This search goes through 8 films that contain chlorine to find one with an electron affinity of 3.7 eV within 0.2 eV. The calculations use HSE06 in VASP 6.6.1, one crystal at a time. Before these calculations, all structures were relaxed with LDA. Earlier calculations provide the band gap for every candidate, as summarised below.

```json
[
  {"candidate": "CsCuGeCl6(111)", "crystal structure": "–", "film": "11 Å, Cu at the surface", "band gap (eV)": 1.232},
  {"candidate": "K2BrCl(11-20)", "crystal structure": "R-3m", "film": "8.8 Å", "band gap (eV)": 5.298},
  {"candidate": "Cs2GeCl6(111)", "crystal structure": "–", "film": "11 Å, Cs at the surface", "band gap (eV)": 3.656},
  {"candidate": "BaBiClO2(100)", "crystal structure": "Cmcm", "film": "5.8 Å", "band gap (eV)": 3.722},
  {"candidate": "Os2P2NCl(010)", "crystal structure": "Pc", "film": "5.6 Å", "band gap (eV)": 0.757},
  {"candidate": "CsAgGeCl6(111)", "crystal structure": "–", "film": "11 Å, Ag at the surface", "band gap (eV)": 2.844},
  {"candidate": "Li5Br2Cl3(11-20)", "crystal structure": "R-3m", "film": "3.6 Å", "band gap (eV)": 5.928},
  {"candidate": "CsLiGeCl6(111)", "crystal structure": "–", "film": "11 Å, Li at the surface", "band gap (eV)": 3.299}
]
```

For films that contain chlorine, previous results indicate that the electron affinity is mostly smaller where the band gap is larger. This trend is used to choose candidates.

The first candidate is Li5Br2Cl3(11-20), and its electron affinity comes out as 1.6 eV. This is too low, so a crystal with a smaller band gap is next: BaBiClO2(100), whose band gap is 3.722 eV. It gives 3.3 eV. From a linear estimate through the last two results, the target lies near a band gap of 3.203 eV. The closest remaining candidate is CsLiGeCl6(111), at 3.299 eV, which gives 5.4 eV. A straight line through the last two results places the target at a band gap of about 3.641 eV. The closest remaining candidate is Cs2GeCl6(111) (3.656 eV), which gives 3.8 eV. This crystal is the one sought, and the search ends with four runs in total.